**A target maximum zone-centre phonon frequency without LO shift among crystals that contain zirconium**

Question: which of 14 crystals that contain zirconium has a maximum zone-centre phonon frequency without LO shift of 361.4 cm⁻¹, within 20.0 cm⁻¹? The maximum zone-centre phonon frequency without LO shift is calculated with MACE-MPA-0 in MACE, one candidate at a time.

Each candidate's mean nearest-neighbour distance, taken from earlier calculations:

| candidate | mean nearest-neighbour distance (Å) |
|---|---|
| ZrTa2Si4Ge2 (C2) | 2.634 |
| LaZrNO2 (Pmma) | 2.155 |
| Zr6C5 (C2/m) | 2.269 |
| ZrHfMoN3 (I4mm) | 2.207 |
| SrZrTiPbO6 (P4mm) | 2.099 |
| ZrHf2Pb3O9 (P4/mmm) | 2.252 |
| NaNdZr2O6 (Fm-3m) | 2.247 |
| ZrTiSi3Ge (C2) | 2.631 |
| ZrHf2CrN4 (Pmm2) | 2.186 |
| Zr2Hf2SnO10 (R-3m) | 2.208 |
| ZrHf3Si4 (Cmc2_1) | 2.566 |
| ZrHfTi2N4 (P4mm) | 2.120 |
| SrCaZrSnO6 (P4/mmm) | 2.229 |
| Zr3HfN4 (Pm-3m) | 2.295 |

Among crystals that contain zirconium, those whose mean nearest-neighbour distance is larger have mostly shown a lower maximum zone-centre phonon frequency without LO shift in earlier results. The search uses this as a guide.

1. The search starts with Zr6C5, which gives 628.6 cm⁻¹.
2. This is too high. The next candidate should have a larger mean nearest-neighbour distance. ZrHf3Si4, at 2.566 Å, gives 369.9 cm⁻¹.

This crystal fits the target, so the search stops here.